# Finding the biaxial strain in the (0001) plane that gives BN (P-6m2) a chosen volume per atom

This section looks for the biaxial strain in the (0001) plane at which BN (P-6m2) has a volume per atom of 9.53 Å³. A deviation of 0.05 Å³ is allowed. The calculations use GFN1-xTB in tblite. The set of possible settings is -3, -1.5, 0, +1.5 and +3 %, and no others can be run.

I started at -1.5 %. This gives 9.01 Å³. So far the result is too low. Since stretching a crystal usually gives it more volume, the next setting should be +1.5 %. The run with +1.5 % gives 9.51 Å³. This value is close enough to 9.53 Å³. No further runs are needed.